Finding the pressure at which NbRu (P4/mmm) reaches a wanted volume per atom

Using VASP 6.6.1 with PBEsol, we search for the pressure at which the volume per atom of NbRu (P4/mmm) equals 14.67 Å³, allowing 0.05 Å³. Runs can be performed at 0, 5, 10, 15 and 20 GPa, but not at any intermediate setting.

Our first run is at 10 GPa and gives 14.90 Å³.

So far the value is too high. We know that pressure lowers the volume per atom, so the search continues with 15 GPa and obtains 14.66 Å³.

The result falls within the tolerance, and no further runs are needed.